**Matching a wanted mean nearest-neighbour distance within crystals of space group P-6**

We search 14 crystals of space group P-6 for a mean nearest-neighbour distance of 1.899 Å, within 0.050 Å, calculating one candidate after another with PBE in Quantum ESPRESSO 7.5.

We already have the mean atomic mass of each candidate, shown below.

```
candidate    mean atomic mass (u)
TaNbWC3                      82.3
Ta5NbC6                      89.1
Pd6Si2Ge                     85.3
Ba3Hg3As2P                  132.7
Mg3Hg3As2P                   95.1
TiSnO2                       49.6
ZrPd4Si                      90.8
Sr6AlGaN6                    50.5
HgW6SiSe6                   129.0
Ca3Hg3As2P                  100.3
Sc3V3N8                      28.6
La3Mg3GaTl2                 107.6
Ta2MoN3                      83.3
Sr3Hg3As2P                  116.2
```

The choice follows a trend seen for crystals of space group P-6. Earlier results show that a higher mean atomic mass mostly comes with a larger mean nearest-neighbour distance.

Starting with ZrPd4Si, we get 2.613 Å. Too high. We move to a lower mean atomic mass and take TiSnO2, with 49.6 u, which gives 2.118 Å. From the last two results, a straight line gives a mean atomic mass of about 31.4 u. Closest among the rest is Sc3V3N8 at 28.6 u, which gives 1.831 Å. After three runs, the picture is this: the rule points to a mean atomic mass somewhere from 28.6 u to 49.6 u, and we have no untried candidate inside that range. The nearest result came from Sc3V3N8, with 1.831 Å.